## Tuning the minimum direct gap of Cd5Te4Se (R3m) through the biaxial strain in the (0001) plane

Sought is the biaxial strain in the (0001) plane at which Cd5Te4Se (R3m) has a minimum direct gap of 0.31 eV (within 0.01 eV). Calculations with PBEsol in VASP 6.6.1 are used for this. No settings other than -3.6, -2.4, -1.2 and 0 % are accessible for the runs.

A first run at 0 % gives 0.35 eV.

Too high a value was returned by the first run, made at an extreme setting. This left settings on a single side, of which -2.4 % was taken next. It gave 0.27 eV.

Linear estimation from the last two runs points to about -1.2 %, so -1.2 % is used as the nearest setting. This yields 0.31 eV.

This result is accepted, as it falls within the tolerance of the target. The search required three runs.